Among 14 crystals of space group R-3m that contain nitrogen, one with a mean nearest-neighbour distance of 1.825 Å within 0.020 Å is sought. Candidates are calculated one after the other with MACE-MPA-0 using MACE 0.3.16. The table below gives the mean atomic mass of the candidates, known before the search begins.

```
candidate  mean atomic mass (u)
Zr2CN                        52
Hf3NbN4                      86
Si5GeN8                      23
Zr2Ti2CN3                    42
Ca2IN                        55
TiSnN2                       49
Sc4VN5                       30
Hf2Ti2C3N                    63
Zr3NbC2N2                    52
TaNb2CrN4                    59
Hf5Si4N                     102
Zr6NbN7                      53
YSc2Ga2N5                    39
Zr2V3N5                      41
```

In selecting candidates, use is made of the observation, based on earlier results for crystals of space group R-3m that contain nitrogen, that a higher mean atomic mass is mostly associated with a larger mean nearest-neighbour distance. The first candidate is Sc4VN5, with a mean nearest-neighbour distance of 2.187 Å. This value is too high, so a crystal with a lower mean atomic mass is considered next: Si5GeN8, whose mean atomic mass is 23 u. It gives 1.828 Å. The result matches the target of 1.825 Å within the tolerance, so this crystal is identified as the one sought.